# Screening of crystals that contain aluminium for a target value of shear modulus

For 13 crystals that contain aluminium, the task is to find one whose shear modulus equals 111.29 GPa within 3.00 GPa, by calculating the shear modulus of single candidates in VASP 6.6.1 with PBEsol. The formation energy of each candidate is known from earlier calculations and is listed below.

\begin{tabular}{lr}
\hline
candidate & formation energy (eV/atom) \\
\hline
Al2Ga3InN6 (P31m) & -0.816 \\
AlGa2InSb4 (Pm) & -0.083 \\
Al3Ni2Ru (Cmmm) & -0.693 \\
Al4AsP3 (Amm2) & -0.535 \\
HfAlPd2 (P4/mmm) & -0.787 \\
Al4SbAs3 (P3m1) & -0.319 \\
Al2BN3 (P3m1) & -1.162 \\
Al3Ag (P4/mmm) & -0.033 \\
Al3Ga2BAs6 (P31m) & -0.263 \\
Al2BiAs (P-4m2) & -0.108 \\
Al5Cu (C2/m) & -0.026 \\
LiHfAlPd (F-43m) & -0.623 \\
AlPb3 (Cu3Au type) & 0.162 \\
\hline
\end{tabular}

The choice of candidates is guided by earlier results for crystals that contain aluminium, in which a higher formation energy mostly goes with a lower shear modulus.

Al4AsP3 was calculated first and yielded 44.22 GPa.

Being below the target, the result points to a lower formation energy. For Al2BN3 (formation energy −1.162 eV/atom), the calculation gave 111.72 GPa.

This is within the tolerance of the target, so this crystal is the one sought, and the search was ended after two runs.